Among 10 crystals of three elements, I searched for the one whose maximum zone-centre phonon frequency without LO shift is 535.8 cm⁻¹, with a tolerance of 10.0 cm⁻¹. I calculated the maximum zone-centre phonon frequency without LO shift for each candidate in turn using PBE+D3 in SIESTA 5.4.2. The table below lists the mean nearest-neighbour distance of each candidate, taken from earlier calculations.

```
candidate	structure	mean nearest-neighbour distance (Å)
Sr3CdF8	Pm-3m	2.45
Cd2HgTe3	P3m1	2.85
Ca2AsCl	P3m1	2.82
MgZnSe2	R3m	2.50
Ag2BrCl	P4/nmm	2.76
CaCd2As2	P-3m1	2.77
In5AsP4	I-4	2.58
LiInO2	I4_1/amd	2.20
LiZnN	half-Heusler	2.11
Mg2PCl	R3m	2.48
```

Since earlier results for crystals of three elements show that a larger mean nearest-neighbour distance mostly means a lower maximum zone-centre phonon frequency without LO shift, I used the mean nearest-neighbour distance to decide where to look next. For Sr3CdF8, the first candidate, I got a maximum zone-centre phonon frequency without LO shift of 354.7 cm⁻¹. Because the result was too low, I looked for a smaller mean nearest-neighbour distance and chose LiZnN at 2.11 Å. I got 530.7 cm⁻¹. This crystal matches the target of 535.8 cm⁻¹ within the tolerance, which ended my search.